# Tuning the minimum direct gap of BaSnO3 (cubic perovskite) by strain along [001] under uniaxial stress

We looked for the strain along [001] under uniaxial stress at which the minimum direct gap of BaSnO3 (cubic perovskite) comes to 1.971 eV, allowing a tolerance of 0.007 eV. Each run used r2SCAN in GPAW. Bear in mind that we can only look at -1, -0.5, 0, +0.5 and +1 %, since those are the settings for which runs can be done here.

The first run, at 0 %, gives 2.047 eV.

Too high so far, and one point is not enough to choose a direction. The second run, at -0.5 %, gives 2.077 eV.

A straight line through the last two runs reaches the target at about +1.27 %. The nearest available setting is +1 %, which gives 1.975 eV.

That is close enough to the target of 1.971 eV, and the search ends.